### Finding the biaxial strain in the (001) plane that gives TiNb3Co8 (P-4m2) a target volume per atom

The question addressed here is what biaxial strain in the (001) plane gives TiNb3Co8 (P-4m2) a volume per atom of 12.71 Å³, to within 0.01 Å³. Each step is a calculation with MACE-MPA-0, carried out in MACE. The available settings are limited to -1.5, -1, -0.5 and 0 %.

The first run, at −1.5 %, gives 12.56 Å³.

It is known that stretching a crystal usually gives it more volume. As the value at this point was too low, −0.5 % was chosen next and returned 12.66 Å³.

Drawing a straight line through the last two results puts the target near 0.00 %. At 0 %, the nearest setting available, the value is 12.71 Å³.

The result falls within the tolerance, which completes the search.